Screening of crystals that contain antimony for effective hole mass

Which of 14 crystals that contain antimony has an effective hole mass of 1.193 mₑ, within 0.060 mₑ? To answer this, the effective hole mass is calculated for one candidate at a time with vdW-DF-cx in SIESTA.

For each candidate, the band gap is known from earlier calculations and is given here.

| candidate | band gap (eV) |
|---|---|
| GeSb2Te3Se (R3m) | 0.31 |
| InAlSb2 (P-4m2) | 0.43 |
| Li5SbO5 (C2/m) | 2.45 |
| Al3SbAs2 (P3m1) | 0.73 |
| ScSbO3 (R3m) | 2.80 |
| Al8Sb3As5 (Cm) | 0.82 |
| Al2SbAs (P-4m2) | 0.76 |
| ScGe2SbTe5 (P3m1) | 0.38 |
| AlGa2SbAs2 (Cm) | 0.42 |
| InAlSb2 (R3m) | 0.34 |
| BiSbBr6 (C2) | 2.29 |
| Sb4SeS5 (P2_1/m) | 0.89 |
| GaAlSb2 (Cm) | 0.37 |
| GaAlSb2 (P-4m2) | 0.47 |

Earlier results for crystals that contain antimony show that those with a larger band gap mostly have a larger effective hole mass, and this guides the choice.

The search starts with Al8Sb3As5, whose effective hole mass is found to be 0.217 mₑ.

The value is below the target. Moving to a larger band gap, the search turns to BiSbBr6 (2.29 eV), which gives 2.153 mₑ.

Too high a result leads to Sb4SeS5, a candidate with a smaller band gap (0.89 eV). The calculation gives 1.071 mₑ.

The search ended without a match. Based on the results gathered and the rule that guided the search, the wanted crystal was expected to have a band gap between 0.89 eV and 2.29 eV, yet none of the untried candidates fell within that range. The closest result was that of Sb4SeS5, at 1.071 mₑ.